In this exercise, the maximum atomic spin moment of 11 crystals that contain iron is calculated one candidate at a time, using LDA in CP2K 2026.2, until one comes within 0.1 μB of 4.1 μB.

The following table gives the mean nearest-neighbour distance for each candidate, as found in earlier calculations.

| candidate | structure | mean nearest-neighbour distance (Å) |
|---|---|---|
| FeCo2Ni | P4/mmm | 2.440 |
| FeTe | NiAs type | 2.568 |
| FeF3 | ReO3 type | 1.895 |
| FeSn | P6/mmm | 2.602 |
| FeCoSb4 | Fdd2 | 2.522 |
| FePbO2 | P4/mmm | 2.347 |
| FeO | zinc blende | 1.941 |
| Fe3PO7 | R3m | 1.726 |
| FeTe2 | P-3m1 | 2.555 |
| FeSe | zinc blende | 2.234 |
| Fe5Co2Ni3 | P2/m | 2.451 |

In earlier results for crystals that contain iron, crystals with a larger mean nearest-neighbour distance have usually had a smaller maximum atomic spin moment. The search makes use of this trend.

The first candidate is FeSn, whose maximum atomic spin moment comes out at 2.0 μB. The result is below the target, so we move to a crystal with a smaller mean nearest-neighbour distance. We choose FeO (1.941 Å), which gives 3.6 μB. A straight line through the last two results puts the target at a mean nearest-neighbour distance of about 1.734 Å. Of the remaining candidates, Fe3PO7 comes nearest (1.726 Å), and it gives 4.2 μB. This crystal meets the requirement, so no further candidates need to be checked.